Which of 11 crystals that contain arsenic reaches a bulk modulus of 69.69 GPa, within 1.00 GPa? To answer this, the bulk modulus is calculated with PET-OMAD-S+D3(BJ) in UPET, one candidate after another. As a starting point, the table below collects the mean nearest-neighbour distance of each candidate, as obtained in earlier calculations.

```
candidate	mean nearest-neighbour distance (Å)
GaInAsP (Pmm2)	2.42
Al2In4B2Sb3As5 (P1)	2.35
Al3InSb2As2 (Fmm2)	2.52
NaLi2As (Heusler)	2.69
Al5AsP4 (I-4)	2.36
Al4SbAsP2 (Cm)	2.40
AlGa7As5P3 (Cm)	2.37
Al3In2As4P (Imm2)	2.45
Ga2In2SbAsP2 (Cm)	2.45
Al4B4SbAsP6 (Imm2)	2.11
ZnSiAsP (P-4)	2.30
```

Among crystals that contain arsenic, a larger mean nearest-neighbour distance has mostly gone together with a lower bulk modulus in earlier results, which provides a guide for the search.

The first candidate is ZnSiAsP, and its bulk modulus is calculated to be 86.11 GPa. With the value too high, the next choice is Ga2In2SbAsP2, which has a larger mean nearest-neighbour distance of 2.45 Å and gives 62.64 GPa. A straight line through the last two results puts the target at a mean nearest-neighbour distance of about 2.40 Å. Among the remaining candidates, Al4SbAsP2 comes nearest, with 2.40 Å, and it gives 72.88 GPa. A linear estimate from the two latest results gives a mean nearest-neighbour distance of about 2.42 Å for the target, and GaInAsP, which at 2.42 Å comes nearest among the remaining crystals, gives 69.31 GPa. With this result, the crystal in question is identified as the one that was sought, after four runs in total.